Suppose we need the volume per atom of CoMo (R-3m) to be 13.73 Å³, to within 0.03 Å³. At which biaxial strain in the (0001) plane does that happen? Calculations with EAM in LAMMPS can tell us. Before you choose, check which settings are available. The calculations exist only for -1.5, -0.75, 0, +0.75 and +1.5 %.

Starting at +1.5 %, the result is 14.32 Å³.

So far the value is too high. Since stretching a crystal usually gives it more volume, the next setting should lie on the side this points to, so we try +0.75 %. It gives 14.18 Å³.

From the last two runs, a linear estimate puts the target at roughly -1.66 %. We take -1.5 %, the nearest available setting, and obtain 13.74 Å³.

That is within the tolerance of the target, so the search is finished.